We search 12 crystals that contain indium for one with a Young's modulus of 55.8 GPa to within 2.0 GPa, running PET-OMat-S calculations in UPET one candidate at a time. Here is the formation energy of each candidate, as found in earlier calculations.

| candidate | structure | formation energy (eV/atom) |
|---|---|---|
| Ga2InAs2P | Imm2 | -0.31 |
| Zn3InSe3S | P4/mmm | -0.41 |
| AlGa2In3P6 | P31m | -0.33 |
| GaIn4As3P2 | Imm2 | -0.25 |
| AlInSbN | P3m1 | -0.01 |
| AlGaIn2Sb4 | I-4 | -0.12 |
| Al2In4Sb3As3 | P3m1 | -0.18 |
| AlGaIn2Sb2As2 | P1 | -0.19 |
| GaIn3Sb4 | Pm | -0.11 |
| Sc2Al3InN6 | C2/m | -1.04 |
| GaIn3Sb3As | Cm | -0.14 |
| AlIn2As2P | Imm2 | -0.32 |

Earlier results give us a hint for crystals that contain indium. Those whose formation energy is higher mostly have a Young's modulus that is lower, so we pick candidates with that in mind. Our first calculation is for Zn3InSe3S, and it gives a Young's modulus of 84.4 GPa. With the result above the target, the next choice is GaIn4As3P2, which has a higher formation energy of -0.25 eV/atom. Its result is 76.2 GPa. We need to come down, so we try a higher formation energy: GaIn3Sb3As at -0.14 eV/atom, which gives 55.6 GPa. That lies close enough to 55.8 GPa, so this is the crystal the search was meant to find.